The aim was to find which of 12 crystals of space group P1 had a minimum direct gap of 2.99 eV, within 0.10 eV. The minimum direct gap was calculated for one candidate at a time with PBEsol in VASP 6.6.1. Before the search, the mean nearest-neighbour distance of each candidate was already known from earlier calculations:

\begin{tabular}{lr}
\hline
candidate & mean nearest-neighbour distance (Å) \\
\hline
Mg3ZnSi4As8 & 2.40 \\
TiO2 & 1.81 \\
Hf2Sn2SeS7 & 2.55 \\
ZrHf2SnO8 & 2.04 \\
Mg4Si2GeSnO12 & 1.77 \\
Mg3Ti2ZnSi2O12 & 1.78 \\
Li4H4SeSO10 & 1.47 \\
Ge3Se4O2 & 2.05 \\
Mg3ZnSi4N8 & 1.82 \\
Mg3ZnSi4P8 & 2.30 \\
La3Y3TaNbSe14 & 2.67 \\
Ag4SiGeS6 & 2.26 \\
\hline
\end{tabular}

In earlier results for crystals of space group P1, those with a larger mean nearest-neighbour distance mostly had a smaller minimum direct gap, and this trend guided the search. The first calculation, for Ge3Se4O2, gave a minimum direct gap of 1.50 eV. Since the value was too low, Mg4Si2GeSnO12 was calculated next, as its mean nearest-neighbour distance of 1.77 Å was smaller. The result was 2.92 eV. This was the crystal that had been looked for, and the search ended after two runs.